# Matching a target work function among films with (010) faces

The aim is to find, among 11 films with (010) faces, one with a work function of 4.90 eV, give or take 0.07 eV. Candidates are calculated one by one with PBEsol in VASP.

Here is the mean nearest-neighbour distance for each candidate, taken from earlier calculations.

\begin{tabular}{lrrr}
\hline
candidate & crystal structure & film & mean nearest-neighbour distance (Å) \\
\hline
Si3GeC2(010) & Cc & 5.0 Å & 1.9394 \\
HfTiSi2(010) & Pmc2\_1 & 15.3 Å & 2.5019 \\
TiVSi2(010) & Cmmm & 6.3 Å & 2.5107 \\
ZrNiSi2(010) & Pmn2\_1 & 11.3 Å & 2.4254 \\
TiSiGe(010) & Fdd2 & 8.6 Å & 2.5618 \\
Ni2Pd3PtSi3(010) & Amm2 & 10.6 Å & 2.3349 \\
CoNiGe2(010) & Pmn2\_1 & 10.6 Å & 2.3331 \\
CaSn(010) & Cmcm & 5.7 Å & 3.1007 \\
Al3Ni2Cu(010) & Cmmm & 18.4 Å & 2.4705 \\
GaIn2(010) & Fmmm & 9.5 Å & 3.0223 \\
TiIrO4(010) & Cmmm & 9.7 Å & 1.9295 \\
\hline
\end{tabular}

Among films with (010) faces, a larger mean nearest-neighbour distance has mostly gone with a smaller work function in earlier results. That is used here to pick candidates.

First up is ZrNiSi2(010), which gives 3.37 eV.

Below target. Next is TiIrO4(010), chosen for its smaller mean nearest-neighbour distance (1.9295 Å), and it gives 5.75 eV.

Above target. Next is CoNiGe2(010), chosen for its larger mean nearest-neighbour distance (2.3331 Å), and it gives 4.74 eV.

Too low, so the next pick has a smaller mean nearest-neighbour distance. That is Si3GeC2(010), at 1.9394 Å, and it comes out at 5.10 eV.

The search ends without a match. Based on the results so far and the rule guiding the search, the wanted crystal should have a mean nearest-neighbour distance between 1.9394 Å and 2.3331 Å, but none of the untried candidates falls in that range. The closest result was CoNiGe2(010)'s, at 4.74 eV. This took four runs in total.